## Adjusting the biaxial strain in the (010) plane to set the volume per atom of Fe2NiPt (Pmm2)

The search concerned Fe2NiPt (Pmm2): at which biaxial strain in the (010) plane would its volume per atom be 12.388 Å³, within 0.010 Å³? It was carried out with CHGNet 0.3.0 in the chgnet package. Only the settings -1.5, -1, -0.5 and 0 % were open to calculation.

The first run, at 0 %, gave 12.521 Å³. The value obtained so far was too high. Since stretching a crystal usually gives it more volume, the next run used -0.5 %, which gave 12.457 Å³. The last two runs, joined by a straight line, pointed to about -1.04 %. The next run was therefore made at -1 %, the nearest setting available, and gave 12.386 Å³. The result was therefore close enough to the target of 12.388 Å³, and no further runs were made.